This search looks for the strain along [0001] under uniaxial stress that gives Sc2AlGa3N6 (P3m1) a uniaxial stress of 3.67 GPa, with a tolerance of 0.80 GPa. All runs use MACE-MPA-0 in MACE 0.3.16. Runs are available only at -2, -1, +1 and +2 %.

The search starts at −1 %, which gives −4.00 GPa.

So far the value was too low. The next setting, +2 %, lies on the side indicated by the fact that more stretching needs more tensile stress. Its result was 8.05 GPa.

By a straight line through the two latest values, the target lies at about +0.9 %. At +1 %, the nearest setting, the result is 4.03 GPa.

At +1 %, the value 4.03 GPa lies within the tolerance, and the search ends after three runs.